We search 13 films with (001) faces for a surface energy of 2.27 J/m², within 0.07 J/m², running rigid-ion Morse in LAMMPS 22 Jul 2025 on a single candidate at each step. Earlier calculations provide the following values of the mean nearest-neighbour distance for the candidates.

<table>
<tr><th>candidate</th><th>crystal structure</th><th>film</th><th>mean nearest-neighbour distance (Å)</th></tr>
<tr><td>SrSnO3(001)</td><td>Pnma</td><td>5.8 Å</td><td>2.0746</td></tr>
<tr><td>ZrGeO4(001)</td><td>I4_1/a</td><td>5.3 Å</td><td>1.8042</td></tr>
<tr><td>ZnSnO3(001)</td><td>C2/m</td><td>11.6 Å</td><td>1.9573</td></tr>
<tr><td>Mg4ZnO5(001)</td><td>Immm</td><td>7.4 Å</td><td>2.0614</td></tr>
<tr><td>ZrO2(001)</td><td>P4_2/mnm</td><td>4.9 Å</td><td>2.0211</td></tr>
<tr><td>Ba2ZrO4(001)</td><td>I4/mmm</td><td>20.2 Å</td><td>2.2890</td></tr>
<tr><td>SrMgO2(001)</td><td>Pnma</td><td>16.3 Å</td><td>2.1310</td></tr>
<tr><td>Li2O(001)</td><td>Pnma</td><td>5.8 Å</td><td>1.9346</td></tr>
<tr><td>Al2O3(001)</td><td>C2/m</td><td>21.7 Å</td><td>1.7283</td></tr>
<tr><td>ScAlO3(001)</td><td>C2/m</td><td>11.5 Å</td><td>1.7861</td></tr>
<tr><td>SrZrO3(001)</td><td>Pnma</td><td>8.6 Å</td><td>2.1524</td></tr>
<tr><td>MnO(001)</td><td>rock salt</td><td>11.1 Å</td><td>2.2188</td></tr>
<tr><td>Al4GeO8(001)</td><td>C2/m</td><td>22.7 Å</td><td>1.7527</td></tr>
</table>

The search draws on earlier results for films with (001) faces, which show that a larger mean nearest-neighbour distance mostly comes with a lower surface energy.

1. First, we calculate Ba2ZrO4(001) and obtain 0.62 J/m².
2. This is too low, so the next candidate has a smaller mean nearest-neighbour distance: Li2O(001), at 1.9346 Å. It gives 0.83 J/m².
3. To bring the result up toward the target, we choose a smaller mean nearest-neighbour distance: Al4GeO8(001) with 1.7527 Å, giving 2.42 J/m².
4. From a straight line through the two latest points, the target lies at a mean nearest-neighbour distance of about 1.7699 Å. Among the rest, ScAlO3(001) with 1.7861 Å is closest. It returns 2.26 J/m².

That identifies the crystal in question, which ends the search after four runs.